Looking for the strain along [100] under uniaxial stress that puts the minimum direct gap of ZnCdW2O8 (P2) at 3.02 eV to within 0.01 eV, using PBE calculations in VASP 6.6.1. The available settings are limited to -1.6, -0.8, 0, +0.8 and +1.6 %, and the answer must be sought among these.

The first run, at 0 %, gives 2.98 eV. Below target. A second run at +1.6 % should show the direction. It gives 3.02 eV. This falls within the tolerance of the target, and the search ends after two runs.